This search determined the pressure at which the density of W3Si4Ge2 (Cm) equalled 10.88 g/cm³ within 0.02 g/cm³, using r2SCAN in VASP. Only the settings 0, 2, 4 and 8 GPa were open to calculation.

At 0 GPa, the starting point, the result was 10.69 g/cm³. 2 GPa was tried next and gave 10.79 g/cm³. It had been chosen because the value was too low and because pressure raises the density.

A linear estimate from the last two runs gave about 3.8 GPa, and the calculation was therefore made at 4 GPa, the nearest setting, yielding 10.88 g/cm³. This was within the tolerance, and the search ended.

The runs described above are listed below in the order in which they were made.

| pressure (GPa) | density (g/cm³) |
|---|---|
| 0 | 10.69 |
| 2 | 10.79 |
| 4 | 10.88 |